# Finding the biaxial strain in the (110) plane at which Ba2ZrRuO6 (P4/mmm) reaches a target in-plane stress

At which biaxial strain in the (110) plane the in-plane stress of Ba2ZrRuO6 (P4/mmm) comes to -4.48 GPa, within 0.40 GPa, is settled here by calculations with PET-OMat-S in UPET 0.3.1. Only the settings -1.5, -0.75, +0.75 and +1.5 % were available for the runs.

Starting at +1.5 %, the calculation gives 4.04 GPa. It is known that more stretching needs more tensile stress. With the present value too high, the next run therefore uses +0.75 %, which yields 2.08 GPa. The last two runs, joined by a straight line, place the target at about -1.76 %. At -1.5 %, the nearest setting to that, the result is -4.53 GPa. With -4.53 GPa at -1.5 %, the target of -4.48 GPa is met, after three runs in total.